We want the strain along [110] under uniaxial stress that brings the uniaxial stress of ReTeS (F-43m) to −1.718 GPa, allowing 0.300 GPa either way. Calculations with PET-OMAD-S in UPET settle this. The settings we can compute are limited to -3, -1.5, +1.5 and +3 %.

Our first run is at +1.5 % and gives 1.693 GPa. With the value too high at this point, the physics helps: more stretching needs more tensile stress. Following that, the next setting is −3 %, which gave −3.303 GPa. The linear estimate from the last two runs is about −1.6 %. The nearest setting we can use is −1.5 %, and it gives −1.567 GPa. With that, the result is within the tolerance and the search is done.